The biaxial strain in the (001) plane that gives CaS (rock salt) a chosen phonon-limited electron mobility at 300 K in the strained plane

The phonon-limited electron mobility at 300 K in the strained plane of CaS (rock salt) should come to 78.91 cm²/(V s), within 0.40 cm²/(V s). The biaxial strain in the (001) plane that achieves this is sought with PBEsol in Quantum ESPRESSO 7.5. For the mobility, the bands were fitted to HSE06 in VASP, and the electron–phonon couplings come from a GGA in Quantum ESPRESSO. Runs are possible only at -1.5, -0.75, 0, +0.75 and +1.5 %.

At -0.75 %, the first result is 86.04 cm²/(V s). Too high so far. With a single point the direction is unknown, so 0 % is tried next, giving 78.99 cm²/(V s). That is within the tolerance of the target, so the search ends.